At which strain along [100] under uniaxial stress does the mean nearest-neighbour distance of Mn2AlB2 (Cmmm) come to 2.0019 Å? We accept results within 0.0010 Å. The calculations use PBE in VASP. The runs are limited to -2.4, -1.2, 0, +1.2 and +2.4 %.

We start at 0 %. The result is 2.0068 Å. The value so far is too high. We know that stretching a crystal usually moves its atoms apart. So the next run used -1.2 %. It gave 2.0018 Å. That is close enough to the target of 2.0019 Å. The search stops here. If we interpolate between the runs, the value would be exactly 2.0019 Å at about -1.18 %.